Biaxial strain in the (0001) plane required for a given minimum direct gap of BN (P6_3/mmc)

At what biaxial strain in the (0001) plane does the minimum direct gap of BN (P6_3/mmc) equal 5.014 eV to within 0.010 eV? This is determined by G0W0@PBE calculations in ABINIT 10.8.3. Crystal structures were relaxed beforehand with rev-vdW-DF2. Only the settings -1.5, -1, -0.5 and 0 % can be computed.

The search begins at 0 %, where the value obtained is 4.937 eV. With -1 %, the next run gives 5.041 eV. This setting was chosen because the first run, made at the outermost available setting, gave a value below the target, which leaves settings on one side only.

With the target enclosed between the values at -1 % and 0 %, the next setting is -0.5 %, which lies between them. It yields 4.980 eV. The search ends without a setting within the tolerance. The neighbouring settings -1 % and -0.5 % give results on either side of 5.014 eV. The nearest result is that of -1 %, 5.041 eV. A straight line between the two results gives the target at approximately -0.78 %.